The question is which of 12 crystals that contain niobium has a density of states near the Fermi level of 0.62 states/eV per atom, within 0.02 states/eV per atom. I calculate the density of states near the Fermi level with r2SCAN in GPAW 26.7.0, one candidate at a time.

The table below lists the mean nearest-neighbour distance of each candidate from earlier calculations.

```
candidate	mean nearest-neighbour distance (Å)
KNb2BiO6 (I-42m)	2.1447
Nb2AlCu (Pmmm)	2.7501
Zr2TaNbSi4 (P2/m)	2.6079
Ta2NbW2C5 (C2/m)	2.1736
HfNbGe2 (R-3m)	2.6471
TaNb3As2P2 (Pmm2)	2.5596
Ti2NbGe6 (C222)	2.6577
TiNbMoN3 (Amm2)	2.1691
NbV3C4 (Cmmm)	2.1003
TiTa2Nb2Ru5 (P4/mmm)	2.6913
NbMo (P2/m)	2.7143
TiNbCN (R3m)	2.1608
```

My choice follows a trend from earlier results for crystals that contain niobium: a larger mean nearest-neighbour distance mostly means a higher density of states near the Fermi level. The first calculation, for NbV3C4, gives a density of states near the Fermi level of 0.47 states/eV per atom. Below the target, so next comes Ta2NbW2C5, whose mean nearest-neighbour distance is larger at 2.1736 Å. It gives 0.39 states/eV per atom. This is against the rule of thumb: Ta2NbW2C5 lies further from the target than before. Other factors besides mean nearest-neighbour distance play a part, so I keep searching. Since the result is below the target, I picked a crystal with a larger mean nearest-neighbour distance: TaNb3As2P2, at 2.5596 Å. It gives 0.15 states/eV per atom. With TaNb3As2P2 the result moved away from the target. So mean nearest-neighbour distance alone does not settle it, and I continue. Since the result is below the target, I picked a crystal with a larger mean nearest-neighbour distance: NbMo, at 2.7143 Å. It gives 0.61 states/eV per atom. This crystal meets the criterion, so I stopped after four runs.